## Worked solution: matching the volume per atom of CsPbF3 (cubic perovskite) by choice of share of Pb replaced by Cd

Here I determine the share of Pb replaced by Cd at which CsPbF3 (cubic perovskite) reaches a volume per atom of 18.0 Å³, within 0.2 Å³, by calculation with r2SCAN in VASP. Only the following settings can be computed: 0, 33.3, 66.7 and 100 %.

A first run at 33.3 % yields 20.9 Å³.

Too high. I need a second run to see which way to move, and at 66.7 % I obtain 19.4 Å³.

From the last two points, a straight line gives roughly 98 %. The closest setting I can use is 100 %, and it gives 18.1 Å³.

I am now within the tolerance of the target and stop after three runs.